Among 14 crystals that contain bromine, one with a density of 2.6 g/cm³, to within 0.2 g/cm³, is sought. Each candidate is calculated in turn with PBEsol in VASP. The candidates and their known mean atomic masses are:

| candidate | mean atomic mass (u) |
|---|---|
| Na2PBrO8 (P3) | 23.74 |
| RbKBr2 (P4/mmm) | 71.09 |
| Li4BrCl3 (C2/m) | 26.75 |
| Mg2AsBr (P-6m2) | 50.86 |
| NaBrO3 (R3m) | 30.18 |
| Cu2AuBr3 (P3m1) | 93.96 |
| Rb2CuPbBr6 (Fm-3m) | 92.11 |
| PbBrF (P4/nmm) | 102.03 |
| Ca2Si2As2PBr3 (Cm) | 55.69 |
| La2C2BrN4Cl (P-1) | 47.32 |
| KCrBr3 (cubic perovskite) | 66.16 |
| Li5BrCl4 (I4/mmm) | 25.64 |
| RbAg3Br4 (Pm-3m) | 91.09 |
| K2PtIBr3 (Amm2) | 91.41 |

Earlier results for crystals that contain bromine show that those with a higher mean atomic mass mostly have a higher density. This trend guided the choice of candidates.

1. First, RbKBr2 is calculated: 3.1 g/cm³.
2. Too high, so the search moves to a lower mean atomic mass. KCrBr3, with 66.16 u, gives 4.0 g/cm³.
3. Contrary to the rule, KCrBr3 leads away from the target. The mean atomic mass alone does not decide the outcome, and the search continues. Since the value is above the target, La2C2BrN4Cl is chosen for its lower mean atomic mass of 47.32 u. Its result is 4.9 g/cm³.
4. La2C2BrN4Cl goes against the rule of thumb and moves away from the target. Other factors than the mean atomic mass play a part, and the search goes on. With the value too high, the next candidate is Na2PBrO8, with a lower mean atomic mass (23.74 u). It yields 1.5 g/cm³.
5. A linear estimate from the last two results gives a mean atomic mass of about 31.37 u. Of the remaining candidates, NaBrO3 (30.18 u) is closest. It yields 3.2 g/cm³.
6. A straight line through the last two points suggests a mean atomic mass of about 27.91 u, so Li4BrCl3, with 26.75 u, is next. It gives 2.6 g/cm³.

This is the crystal that was looked for, and the search ends.